# Selection by change in volume per atom from point defects in crystals that contain sulfur

Target: change in volume per atom of 1.166 % (tolerance 0.100 %). Candidates: 13 point defects in crystals that contain sulfur. Method: PBE+D3(BJ), the unnamed code, one candidate per run. The distance to the site's neighbours of each candidate is known from earlier calculations:

```
candidate   crystal structure                                            defect  mean distance to neighbours (Å)
Ge5Se3S7                 P3m1                        Te-doped, cell of 60 atoms                           2.7835
NbMoS4                  P-6m2                        Ta-doped, cell of 24 atoms                           2.4465
NbSn2Se2S4               P3m1                        Bi-doped, cell of 36 atoms                           3.0455
Ga3InS4                  P3m1                        Cd-doped, cell of 32 atoms                           2.5209
W4Se5S3                    Cm                        As-doped, cell of 24 atoms                           2.5485
VMo3S8                   Pmm2                        Re-doped, cell of 24 atoms                           2.3878
SnS2                CdI2 type   25% P, −1.6% biaxial strain in the (0001) plane                           2.6949
NbWS4                   P-6m2  6.25% Cl, +3% biaxial strain in the (0001) plane                           2.5120
VMoTeS3                  P3m1                        Cr-doped, cell of 24 atoms                           2.2998
WMo3Se4S4                  Cm                                           16.7% V                           2.3930
Sn2Se3S                  P3m1                                            25% Bi                           2.8516
BiSb3Te4S2                R3m                         N-doped, cell of 30 atoms                           2.2758
HfS2                CdI2 type                                          5.56% Cl                           2.6745
```

For point defects in crystals that contain sulfur, earlier results indicate that the change in volume per atom is mostly larger where the distance to the site's neighbours is larger. Candidates are selected accordingly.

The first candidate is Te-doped Ge5Se3S7. Its change in volume per atom is 0.608 %. This is too low, so a crystal with a larger distance to the site's neighbours is next: Sn2Se3S with 25% Bi, with 2.8516 Å. It gives 1.118 %. This crystal fits the search, which ends after two runs.